Search for a target mean nearest-neighbour distance in a set of crystals that contain tin

Among 8 crystals that contain tin, a crystal with a mean nearest-neighbour distance of 2.1310 Å, within 0.0200 Å, is sought. The candidates are calculated individually with r2SCAN in GPAW. For all candidates, the mean atomic mass is available in advance, as follows.

```
candidate         mean atomic mass (u)
Sn2Bi2O7 (Fd-3m)                    70
ZnCu2SnSe3S (P1)                    73
CdSnS2 (P-4m2)                      74
Sn7C (P-43m)                       105
CdSnTeS (P4/mmm)                    98
Cu2HgSnSe4 (I-4)                    95
SnPbTe2 (Pmm2)                     145
YNb5VSn6 (Cmm2)                    101
```

In earlier results for crystals that contain tin, the mean atomic mass and the mean nearest-neighbour distance mostly rise together, so that a higher mean atomic mass tends to accompany a larger mean nearest-neighbour distance. This informs the choice of candidate.

1. For the first candidate, CdSnS2, the mean nearest-neighbour distance comes out as 2.6201 Å.
2. The last value being too high, Sn2Bi2O7 follows, with a lower mean atomic mass of 70 u. It returns 2.1263 Å.

This crystal therefore meets the requirement, and the search concludes after two runs.